# Locating a target density for NiPdSi2 (P2_1/m) by varying the biaxial strain in the (001) plane

To find the biaxial strain in the (001) plane that brings the density of NiPdSi2 (P2_1/m) to 6.91 g/cm³ within 0.01 g/cm³, a series of PBEsol calculations was run in GPAW. Calculations are, however, available only at -0.75, 0, +0.75 and +1.5 %, so the answer must be drawn from these settings alone.

A first calculation at +1.5 % produces 6.82 g/cm³.

Because stretching a crystal usually lowers its density, a value that is too low indicates which side of the range to explore. The next run, at 0 %, yields 6.91 g/cm³.

This agrees with the target of 6.91 g/cm³ to within the tolerance, and the search ends after two runs.